### Finding the pressure that gives ZnCdSeS (Pmm2) the wanted lattice parameter b

Goal: find the pressure at which ZnCdSeS (Pmm2) has a lattice parameter b of 4.0231 Å, give or take 0.0020 Å. Method: PBEsol in VASP. Calculations were possible at 0, 0.5, 1 and 1.5 GPa, and at no other settings.

The first calculation, at 0 GPa, gives 4.0544 Å.

The value so far is too high. Since pressure usually shortens the lattice parameters, the next run goes to 1 GPa, which gives 4.0337 Å.

The last two runs, joined by a straight line, hit the target at roughly 1.51 GPa. 1.5 GPa is the nearest setting I can use, and it gives 4.0238 Å.

Close enough to the target of 4.0231 Å. Done after three runs.

All runs described above are collected in the table below, in run order.

| pressure (GPa) | b (Å) |
|---|---|
| 0 | 4.0544 |
| 1 | 4.0337 |
| 1.5 | 4.0238 |